A search of crystals of space group R-3m that contain cobalt by density of states near the Fermi level

Among 8 crystals of space group R-3m that contain cobalt, one with a density of states near the Fermi level of 0.7 states/eV per atom is wanted. Results within 0.1 states/eV per atom count as a match. The density of states near the Fermi level comes from r2SCAN+rVV10 calculations in VASP 6.6.1, done for one candidate after another. The atomic positions and cells were relaxed with PBE beforehand. The mean atomic mass does not need to be calculated. The table lists it for every candidate.

```
candidate,mean atomic mass (u)
CoIr,125.58
AlCo,42.96
Fe2Co4SiPb,72.84
CoRuSi4,45.39
FeCo2Ni,58.10
CoPd,82.68
FeCo,57.39
Co2NiIr,92.19
```

The choice of candidate follows earlier results. For crystals of space group R-3m that contain cobalt, the mean atomic mass and the density of states near the Fermi level mostly rise together. For the first run, I chose CoPd. Its calculated density of states near the Fermi level is 1.1 states/eV per atom. The last result is above the target. So I looked for a lower mean atomic mass. CoRuSi4 has a mean atomic mass of 45.39 u and gives 0.3 states/eV per atom. I drew a straight line through the last two results. It meets the target at a mean atomic mass of roughly 64.03 u. FeCo2Ni is nearest to this, with 58.10 u, and gives 1.0 states/eV per atom. From the last two results, a straight line points to a mean atomic mass near 52.65 u. Among those left, FeCo has the closest value, 57.39 u. The calculation gives 0.8 states/eV per atom. The target of 0.7 states/eV per atom is met within the tolerance. The search over crystals took four runs.